We have 10 crystals that contain nitrogen and want one with a band gap of 1.38 eV, give or take 0.05 eV. Each candidate gets its own mBJ calculation in VASP 6.6.1. We take the structures as relaxed with PBEsol and do not relax them again. The mean atomic mass of every candidate is already known, as the table below lists.

| candidate | mean atomic mass (u) |
|---|---|
| Zr2SN2 (P-3m1) | 48.50 |
| YSc2In2N5 (R-3m) | 47.85 |
| YSc3InN5 (I4mm) | 40.86 |
| Y3Al3In2N8 (Cm) | 43.09 |
| Rb2Se3N2O3 (Pm) | 48.39 |
| GaInN2 (P-4m2) | 53.14 |
| Al3InN4 (Cm) | 31.47 |
| Y6ScInN8 (C2/m) | 50.33 |
| MgSiN2 (P3m1) | 20.10 |
| Al2GaIn2N5 (R3m) | 42.34 |

Earlier results for crystals that contain nitrogen show that those with a higher mean atomic mass mostly have a smaller band gap. This trend guides the choice of candidates. The search starts with Al3InN4. Its band gap is 3.20 eV. Since the value lies above the target, we choose GaInN2 for its higher mean atomic mass, 53.14 u. Its result is 1.41 eV. This is the crystal the search is after, found after two runs.